**Tuning SiO2 (P4_12_12) to a target density by way of the share of Si replaced by C**

Target: a density of 3.07 g/cm³ for SiO2 (P4_12_12), within 0.05 g/cm³, to be reached by adjusting the share of Si replaced by C. Runs use PBEsol in the unnamed code. Possible settings: 0, 25, 50, 75 and 100 % only.

First run at 100 % gives 3.23 g/cm³. Result too high at the extreme setting used first. Only one side is left to try, starting with 75 %: 3.08 g/cm³. The search ends with this run, as the result lies within the tolerance.